## Searching crystals that contain hafnium for a specified band gap

Among 10 crystals that contain hafnium, one with a band gap of 0.998 eV to within 0.100 eV is sought. Candidates are calculated one after another, using LDA in Quantum ESPRESSO. Structural relaxation preceded the calculations and was carried out with PBE. The mean atomic mass of each candidate is already known and is listed below.

| candidate | mean atomic mass (u) |
|---|---|
| HfTiS4 (P2_12_12) | 59.10 |
| BaSrZrHfO6 (Pmmm) | 59.07 |
| ZrHfTi2S8 (P2) | 51.83 |
| HfNbC2 (P-6m2) | 73.85 |
| HfNbIr2O8 (C2/m) | 65.32 |
| Ba3Hf2TaO9 (P4/mmm) | 72.93 |
| HfMoP2 (P-3m1) | 84.10 |
| Hf3GeO8 (P-4m2) | 61.34 |
| HfSiO4 (I4_1/a) | 45.10 |
| Zr2HfN3 (I4/mmm) | 67.16 |

Earlier results show that for crystals that contain hafnium the band gap is mostly smaller when the mean atomic mass is higher. The choice of candidates follows this trend.

The search begins with Ba3Hf2TaO9, which gives 0.000 eV.

Since the value falls short of the target, the search moves to a lower mean atomic mass and takes Zr2HfN3 (67.16 u). Its result is 0.000 eV.

As the result lies below the target, Hf3GeO8 is chosen next for its lower mean atomic mass of 61.34 u. It yields 0.983 eV.

The result agrees with the target of 0.998 eV within the tolerance, and this crystal is therefore the one that was sought.